Which of these 9 crystals that contain zirconium has a maximum zone-centre phonon frequency without LO shift of 532.6 cm⁻¹, within 8.0 cm⁻¹? I calculate the maximum zone-centre phonon frequency without LO shift one candidate at a time, with PET-OMat-S in UPET.

Known bulk moduli of the candidates, from earlier calculations:

```
candidate,structure,bulk modulus (GPa)
ZrZn3,Cu3Au type,92.38
ZrTiCr2Fe2,Amm2,145.76
Zr3HfTi2N6,Cm,239.39
ZrNiRuSi2,I-4m2,174.33
BaZrO3,cubic perovskite,147.88
ZrTiN,Pmn2_1,178.04
Zr2Ti2VN5,Immm,242.08
ZrHfAl2Fe2,P-62m,134.77
Zr2AlInN4,Cmmm,189.35
```

Earlier results for crystals that contain zirconium show that those with a higher bulk modulus mostly have a higher maximum zone-centre phonon frequency without LO shift. I use this to choose candidates.

Starting with BaZrO3: 466.5 cm⁻¹. That is below the target. Next is ZrNiRuSi2, with a higher bulk modulus of 174.33 GPa. Result: 488.7 cm⁻¹. Linear estimate: the target lies near a bulk modulus of 226.63 GPa. The closest remaining candidate is Zr3HfTi2N6 (239.39 GPa), which gives 543.5 cm⁻¹. That is above the target. Next is Zr2AlInN4, with a lower bulk modulus of 189.35 GPa. Result: 534.0 cm⁻¹. This is the crystal I was looking for.